Among 11 films that contain oxygen, I searched for the one whose electron affinity is 2.401 eV, with a tolerance of 0.100 eV. I calculated the electron affinity for each candidate in turn using PBEsol in GPAW.

The following table shows the band gap of the candidates, as known from earlier calculations.

| candidate | crystal structure | film | band gap (eV) |
|---|---|---|---|
| WO3(100) | P4/ncc | 5.3 Å | 2.531 |
| SrCaTi2O6(100) | I-42m | 8.1 Å | 2.481 |
| Ge3Sn3S4O8(001) | – | 8 Å, S at the surface | 0.457 |
| ZnO(001) | rock salt | 12.8 Å | 0.787 |
| NbCuO3(11-20) | R-3c | 5.1 Å | 1.665 |
| Si2As2O(010) | Cmc2_1 | 6.3 Å | 1.022 |
| Zr3S2O4(100) | – | 8 Å, S at the surface | 1.315 |
| ZrHfO4(010) | P2_1/m | 5.2 Å | 2.989 |
| Y2Si2O7(110) | C2/m | 16.1 Å | 4.292 |
| MgZnO2(11-20) | – | 8 Å, Mg at the surface | 0.925 |
| NaGeNO(100) | Pca2_1 | 14.0 Å | 2.345 |

My choice was guided by a trend in earlier results for films that contain oxygen: those with a larger band gap mostly have a smaller electron affinity.

The first candidate I calculated was Zr3S2O4(100), and its electron affinity came out as 5.260 eV. The value was too high. I therefore picked Y2Si2O7(110), with a larger band gap of 4.292 eV, and got 2.083 eV. This was too low, so I chose a crystal with a smaller band gap next: ZrHfO4(010), whose band gap is 2.989 eV. It gave 2.415 eV. So this is the crystal I was searching for, and I stopped at this point.